For 8 crystals of space group R-3m that contain gallium, the question is which one has a density of states near the Fermi level of 0.17 states/eV per atom within 0.01 states/eV per atom. Runs use r2SCAN with GPAW 26.7.0, one crystal at a time. Structures used here come from an earlier relaxation with PBEsol. Known values of mean atomic mass for all candidates:

```
candidate  mean atomic mass (u)
Ga2SbBr                    85.3
GaInTe2                   109.9
Ga2PCl                     51.5
Li3Ga2                     32.1
AlGa                       48.4
Ga2SbCl                    74.2
Ga2AsP                     61.3
Ga2Fe4Co                   60.3
```

Within crystals of space group R-3m that contain gallium, earlier data link a higher mean atomic mass with a higher density of states near the Fermi level in most cases. This guides the choice, and the rule is not applied beyond crystals of space group R-3m that contain gallium.

The first candidate is Ga2SbBr, with a density of states near the Fermi level of 0.43 states/eV per atom.

This is too high, so a crystal with a lower mean atomic mass is next: Li3Ga2, with 32.1 u. It gives 0.17 states/eV per atom.

This crystal is the one sought, and the search ends after two runs.